How I picked one of the crystals of space group Pnma for its band gap

Here the goal is a band gap of 6.1 eV, to within 0.2 eV, among 11 crystals of space group Pnma. I did the calculations one by one with r2SCAN+D3(BJ) in the unnamed plane-wave code. I collected the mean nearest-neighbour distance of the candidates from earlier calculations in this table:

| candidate | mean nearest-neighbour distance (Å) |
|---|---|
| LaF3 | 2.4341 |
| CO | 1.1266 |
| TiSi | 2.4618 |
| BiBrO | 2.4596 |
| TaTe2 | 2.7861 |
| MoSeS | 2.4400 |
| BiSBr | 2.7470 |
| BiTeBr | 3.0049 |
| MoTeSe | 2.5886 |
| In2Se3 | 2.5918 |
| H4CSN2 | 1.1408 |

Among crystals of space group Pnma, a larger mean nearest-neighbour distance has mostly gone with a smaller band gap in earlier results. I relied on that when picking candidates. First I calculated BiBrO and got 3.1 eV. To bring the value up, H4CSN2 is chosen for its smaller mean nearest-neighbour distance (1.1408 Å). Result: 3.7 eV. That is too low. The next candidate has a smaller mean nearest-neighbour distance. It is CO, at 1.1266 Å, and it gives 6.1 eV. So this is the crystal I was looking for.